For MgTe (zinc blende), we search for the share of Mg replaced by Zn that gives a band gap of 1.129 eV within 0.060 eV. The calculations use PBEsol in GPAW. The crystal structures come from an earlier relaxation with PBE. Only the settings 0, 25, 50, 75 and 100 % are open to calculation.

We start at 25 % and obtain 1.714 eV. To find the direction from a value that is too high, we add a run at 0 %, which yields 2.223 eV.

Drawing a straight line through the last two results, we expect the target at about 54 %. The nearest setting, 50 %, yields 1.394 eV. A linear estimate from the last two runs places the target near 66 %. We run at 75 %, the closest setting available, and obtain 1.157 eV. With this value inside the tolerance, no further run is needed.

All runs discussed above appear below, listed in the order in which they ran.

```
share replaced (%),band gap (eV)
25,1.714
0,2.223
50,1.394
75,1.157
```